At which biaxial strain in the (001) plane does the mean nearest-neighbour distance of W3MoO12 (Pmm2) reach 1.818 Å, within 0.003 Å? Calculations with PBEsol in VASP 6.6.1 answer the question. Calculations are available only at -4.5, -3, -1.5 and 0 %.

Starting at -3 %, the result is 1.799 Å. So far the value is too low. It is known that stretching a crystal usually moves its atoms apart, and this points to -1.5 % as the next setting. The calculation there gives 1.812 Å. The value came closer but not close enough, so the search continues further, at 0 %. It gives 1.827 Å. Since -1.5 % and 0 % are neighbouring settings whose results bracket the target of 1.818 Å, and neither is within the tolerance, no setting fits. The best available is -1.5 %, giving 1.812 Å. Joining the two results by a straight line suggests about -0.9 %.